The aim is to find, among 11 cadmium-doped crystals, a crystal whose maximum gap near the Fermi level is 1.718 eV to within 0.100 eV. Each candidate is calculated in turn with PBEsol using the unnamed plane-wave code. From earlier calculations, the distance to the site's neighbours of each candidate is already known:

| candidate | crystal structure | defect | mean distance to neighbours (Å) |
|---|---|---|---|
| InTe | – | Cd-doped, sheet, cell of 36 atoms | 2.79 |
| ZnAlInO4 | Imma | Cd-doped, cell of 28 atoms | 2.19 |
| Al3In5As4P4 | Cm | Cd-doped, cell of 32 atoms | 2.57 |
| HfO2 | P2_1/c | Cd-doped, cell of 24 atoms | 2.28 |
| Sc2S3 | Fddd | Cd-doped, cell of 40 atoms | 2.67 |
| ZnTe | P6_422 | Cd-doped, cell of 24 atoms | 2.80 |
| Li2AlGaO4 | C222_1 | Cd-doped, cell of 32 atoms | 2.25 |
| AlGa3As2P2 | Cm | Cd-doped, cell of 32 atoms | 2.55 |
| AlGa2P3 | P3m1 | Cd-doped, cell of 36 atoms | 2.49 |
| Li2O | Pnma | Cd-doped, cell of 48 atoms | 2.35 |
| YCuO2 | R-3m | Cd-doped, cell of 28 atoms | 2.18 |

Earlier results for cadmium-doped crystals show that those with a larger distance to the site's neighbours mostly have a smaller maximum gap near the Fermi level, which helps guide the choice of the next candidate.

The search begins with Cd-doped ZnTe, for which the maximum gap near the Fermi level is 0.394 eV. As the result lies below the target, the search continues with Cd-doped AlGa3As2P2, where the distance to the site's neighbours is smaller at 2.55 Å, and obtains 0.955 eV. The last two results, joined by a straight line, suggest a distance to the site's neighbours of about 2.21 Å. That makes Cd-doped ZnAlInO4 the next choice, with 2.19 Å, and it returns 1.666 eV. This is the crystal we were looking for, so the search stops here.